Among 11 crystals of space group Cmmm, we seek a crystal whose degree of spin polarisation near the Fermi level equals 42.8 % to within 1.0 %. Candidates are calculated one after the other with r2SCAN, using VASP 6.6.1. Before these calculations, the structures were relaxed with PBEsol. The candidates are listed below with their mean atomic mass, which is known beforehand.

```
candidate  mean atomic mass (u)
Co2NiPd                      71
MnNi7                        58
MnPt7                       178
MnFe3                        56
MnPd7                       100
Fe4Co3Ni                     57
NbCrTe4                     109
Fe5Co3Ni2                    57
MnCo2Pd5                     88
MnFeNiPt                     91
MnFePdPt                    103
```

For crystals of space group Cmmm, previous calculations indicate that the degree of spin polarisation near the Fermi level is mostly lower where the mean atomic mass is higher. The candidates are selected on this basis. For MnPt7, the first candidate, the calculation gives 13.2 %. The result falls short of the target. The next candidate is therefore MnFePdPt, whose mean atomic mass is lower at 103 u. Its result is 60.8 %. Since the value is too high, the search moves to a higher mean atomic mass and takes NbCrTe4 (109 u), which yields 42.2 %. The crystal sought has thereby been found, after three runs in total.